At what biaxial strain in the (001) plane does the in-plane stress of Cu2GePbS4 (I-4) come to 0.66 GPa, within 0.10 GPa? This is settled by calculations with the unnamed plane-wave code using r2SCAN. In practice this question can only be addressed at -2.4, -1.2, +1.2 and +2.4 %, since these are the only settings at which runs are possible.

The search begins at +2.4 %, where the result is 1.16 GPa. The result so far was too high, and since more stretching needs more tensile stress, the next run used -1.2 %, which gave -0.71 GPa. A straight line through the last two runs reaches the target at about +1.4 %, and the nearest available setting, +1.2 %, gives 0.62 GPa. This value is within the tolerance of the target, so no further runs were needed, and the search was complete after three runs.